## Setting the biaxial strain in the (0001) plane to get the target volume per atom for WMoSe2S2 (P-6m2)

To see where the volume per atom of WMoSe2S2 (P-6m2) comes to 19.37 Å³ within 0.03 Å³, I varied the biaxial strain in the (0001) plane and calculated each case with rev-vdW-DF2 in CP2K. The settings available to me are -1, -0.5, 0, +0.5 and +1 %, and nothing in between.

The first calculation was at 0 %. It came out at 19.51 Å³. The last result was too high, and since stretching a crystal usually gives it more volume, −1 % was the sensible next setting. That run gave 19.21 Å³. A linear estimate from the two latest runs gives about −0.47 %. The nearest available setting is −0.5 %, and there the result was 19.36 Å³. Close enough to the target, so I stopped here.